# Search among silver-doped crystals for a crystal with a given substitution energy

This search looked for a crystal among 9 silver-doped crystals whose substitution energy was 10.1 eV to within 0.4 eV. Each candidate was calculated separately with PBEsol in VASP.

For each candidate, change in volume per atom was available from earlier calculations and is shown here.

```
candidate   crystal structure                                                               defect  change in volume (%)
Al5Cd2                 I4/mmm                                           Ag-doped, cell of 35 atoms                 -0.99
HfTiB4                 P6/mmm                                           Ag-doped, cell of 24 atoms                  2.54
TiAu4                    I4/m                                           Ag-doped, cell of 30 atoms                 -0.06
PtS                  P4_2/mmc                                           Ag-doped, cell of 32 atoms                  1.19
MgPb2Te2Se               P3m1                                           Ag-doped, cell of 24 atoms                 -2.89
Al2Ru                  I4/mmm  Ag-doped, −0.5% biaxial strain in the (001) plane, cell of 27 atoms                  0.63
TiSiO4                   Cmmm                                           Ag-doped, cell of 24 atoms                  4.86
SiGeO4                   Cmmm                                           Ag-doped, cell of 24 atoms                  5.51
Ir                        fcc                                           Ag-doped, cell of 27 atoms                  0.54
```

Earlier results for silver-doped crystals showed that those with a larger change in volume per atom mostly had a higher substitution energy. This guided the choice of candidates.

For the first candidate, Ag-doped Ir, the calculated substitution energy was 1.7 eV. Being too low, the value called for a crystal with a larger change in volume per atom. Ag-doped SiGeO4, at 5.51 %, was chosen and gave 9.9 eV. Its result lay close enough to the target of 10.1 eV, so this was the crystal that was looked for.